The task is to find one of 12 crystals of four elements whose volume per atom is 17.7 Å³, within 0.3 Å³. The volume per atom is obtained from calculations with PBEsol in Quantum ESPRESSO 7.5, made for a single candidate at a time.

Each candidate's mean atomic mass is known beforehand, as the following table shows.

```
candidate,structure,mean atomic mass (u)
Cd6TeSeS4,P3m1,84
Sc2Al2InN5,R-3m,33
ScInCdC2,P-4m2,59
Ba2SrTi3O9,Amm2,43
SrTiZnNi2,Amm2,64
Ca2TiTaO6,Fm-3m,40
Hf2NbFeO8,Cmm2,53
Al3B2AsP4,R3m,30
KScTi2O6,I-42m,28
CaCdSn2O6,R3,49
TiCdSeO2,P4/mmm,54
Si5Ge3PbC3,P3m1,50
```

Previous calculations on crystals of four elements indicate that the volume per atom is mostly larger where the mean atomic mass is higher. This relation, limited to crystals of four elements, is used to choose the next candidate. Taking TiCdSeO2 as the first candidate, we obtain a volume per atom of 15.4 Å³. The value is below the target, and the next candidate is therefore ScInCdC2, whose mean atomic mass of 59 u is higher. Its result is 16.6 Å³. Joining the last two results by a straight line suggests a mean atomic mass of about 64 u for the target. Among the crystals not yet calculated, SrTiZnNi2, with 64 u, lies nearest, and its result is 17.7 Å³. The value lies within the tolerance, so this is the crystal the search was meant to find.